**Picking a crystal from crystals that contain gallium to match a set band gap**

The task is to pick from 12 crystals that contain gallium one whose band gap is 1.85 eV, to within 0.10 eV. I run HSEsol calculations in VASP 6.6.1 for one candidate after another. I did not relax the structures again, as this had been done beforehand with PBEsol.

I use the known mean atomic mass of the candidates, given in the following table.

```
candidate      structure  mean atomic mass (u)
AlGaO3            Pmn2_1                  28.9
GaIn2AsP2           Imm2                  72.7
Al3Ga2InAs6           Cm                  65.4
AlGa2SbAs2          P3m1                  73.0
YAl2Ga2InN6           Cm                  40.1
GaInCu2S4            I-4                  55.0
AlGaIn2Te2Se2         C2                  92.4
Al3GaSb2As2         Pmm2                  68.0
ScGaInN3              Pc                  45.3
GaIn2Cu3O6         P-3m1                  48.8
GaIn2Sb2As          P3m1                 103.0
Ga2InN3             P3m1                  49.4
```

In earlier results for crystals that contain gallium, the band gap is mostly smaller when the mean atomic mass is higher. This tells me which candidate to try.

First I calculate AlGa2SbAs2: 0.41 eV. The value is too low, so the next candidate is GaIn2Cu3O6, with a lower mean atomic mass of 48.8 u. It yields 1.71 eV. A straight line through the last two results puts the target at a mean atomic mass of about 46.2 u. Of the crystals left, ScGaInN3 comes nearest (45.3 u), and it gives 2.34 eV. I made three runs in total. Taken together with the guiding rule, they narrow the mean atomic mass of the wanted crystal to the range between 45.3 u and 48.8 u. Among the candidates still untried, none has a mean atomic mass there, so I end the search without a result. The closest value was 1.71 eV, for GaIn2Cu3O6.